Calculations with PBE in GPAW are used to find the biaxial strain in the (0001) plane at which the volume per atom of NaLiS2 (P6_3/mmc) comes to 20.6 Å³, within 0.1 Å³. The available runs cover 0, +0.75, +1.5 and +2.25 % and nothing in between.

Starting from 0 %, the calculation gives 19.9 Å³.

So far the result is too low, and stretching a crystal usually gives it more volume. That points the search toward +1.5 %, where the value becomes 20.4 Å³.

Drawing a straight line through the last two points puts the target near +2.10 %. The closest setting we can use is +2.25 %, and it yields 20.6 Å³.

This lies close enough to the target to end the search.